For ZrMoCN (P3m1) I looked for the shear strain between [11-20] and [1-100] that gives a mean nearest-neighbour distance of 2.2321 Å, accepting a deviation of up to 0.0007 Å. The calculations were done with PBE in VASP 6.6.1. Only the following settings can be run: 0, +1.12, +2.25 and +3.38 %.

Starting point: 0 %, with a result of 2.2343 Å. The first run was at the end of the setting range, and its value was too high. With only one direction left, I moved to +1.12 %, which gave 2.2309 Å. I found no setting that works. 0 % and +1.12 % are adjacent settings whose results bracket 2.2321 Å, yet both miss it by more than the tolerance. The nearer one is +1.12 %, at 2.2309 Å. Linear interpolation puts the target at roughly +0.7 %.